**Search over thickness of a film with (100) faces for a chosen mean nearest-neighbour distance of Te8S (C2)**

At which thickness of a film with (100) faces does the mean nearest-neighbour distance of Te8S (C2) come to 2.7298 Å, within 0.0030 Å? The search answers this with PBEsol calculations in VASP. Calculations are available only at 3.7, 7.4, 11 and 14.7 Å.

The search starts at 7.4 Å. The result is 2.7033 Å. This is below the target. A second point is needed to see the trend. At 3.7 Å the value is 2.6745 Å.

The last step went the wrong way. The next run is at 11 Å, on the other side. It gives 2.7203 Å. The last step brought the value closer but not close enough. The search continues to 14.7 Å. The result is 2.7292 Å. The target of 2.7298 Å is reached within the tolerance. The search ends after four runs.